**Selection by elastic constant C33 among crystals of space group R3c that contain oxygen**

SevenNet-0 calculations in SevenNet are used to identify, among 14 crystals of space group R3c that contain oxygen, a crystal whose elastic constant C33 equals 170.6 GPa within 4.0 GPa. One candidate is calculated at a time.

Earlier calculations provide the mean nearest-neighbour distance of every candidate, and these values are collected below.

| candidate | mean nearest-neighbour distance (Å) |
|---|---|
| GdGaO3 | 2.0378 |
| ZrMnO3 | 2.0871 |
| Ag3AsO3 | 2.0074 |
| ZnSnO3 | 2.0356 |
| ZrFeO3 | 2.0782 |
| ZrCoO3 | 2.0700 |
| ScInO3 | 2.0994 |
| MgTiO3 | 1.9041 |
| LiTaO3 | 1.9585 |
| ScFeO3 | 2.0035 |
| ZnSiO3 | 1.8329 |
| AlInO3 | 1.9478 |
| GaInO3 | 1.9922 |
| CdSnO3 | 2.1144 |

Earlier results for crystals of space group R3c that contain oxygen show that a larger mean nearest-neighbour distance mostly goes with a lower elastic constant C33, and this trend is used to guide the choice of candidates. The search begins with ZrCoO3, for which an elastic constant C33 of 186.2 GPa is calculated. Since this result is too high, a crystal with a larger mean nearest-neighbour distance is selected next: ScInO3, with 2.0994 Å, which gives 206.7 GPa. For ScInO3, the deviation from the target increases rather than decreases, which shows that the mean nearest-neighbour distance is not all that matters. The search proceeds. A larger mean nearest-neighbour distance is sought next because the value is too high, and CdSnO3, with a mean nearest-neighbour distance of 2.1144 Å, gives 172.7 GPa. CdSnO3 meets the target of 170.6 GPa with 172.7 GPa, after three runs.